The question here is which of 14 crystals of space group Amm2 has a mean nearest-neighbour distance of 2.67 Å, to within 0.03 Å. We calculate the mean nearest-neighbour distance for one candidate at a time with PBEsol in VASP. For every candidate, the mean atomic mass is known in advance and is listed below.

```
candidate,mean atomic mass (u)
Zr2HfTiSi8,52.8
Zr2NiPt,109.1
In8As5P3,86.6
Ga4AsP3,55.8
TiNbSi4,42.2
Ba3ZrTi2O9,49.5
NaTa2AgO6,58.9
Y3BiS2O4,60.4
Mg4H7F,10.3
Ba2TaBiO6,76.1
Ti3Mo3Si4,54.4
RbP3C5,26.5
Zn3Pt10Sn3,156.4
AlGa3AsP3,50.5
```

Earlier results for crystals of space group Amm2 show that those with a higher mean atomic mass mostly have a larger mean nearest-neighbour distance, which guides the choice.

A first calculation, for Ba2TaBiO6, yields a mean nearest-neighbour distance of 2.15 Å. Too low, then, so we look for a higher mean atomic mass and pick Zn3Pt10Sn3 (156.4 u). The result is 2.68 Å. That matches the target of 2.67 Å, and the search stops after two runs.